The question here is the biaxial strain in the (100) plane at which the minimum direct gap of ZrSi2GeO8 (P2/m) comes to 1.40 eV, within 0.01 eV. It is answered by calculations with PBE in VASP. Calculations can be done at -2, -1, 0, +1 and +2 % and at no other setting.

A first calculation at 0 % yields 1.44 eV.

The value is too high. Since a single run does not show the direction, a second one follows at +2 % and gives 1.53 eV.

A straight line through the two latest results crosses the target near −0.9 %. The closest available setting is −1 %, and it yields 1.40 eV.

With this value the target of 1.40 eV is met, and no further run is needed.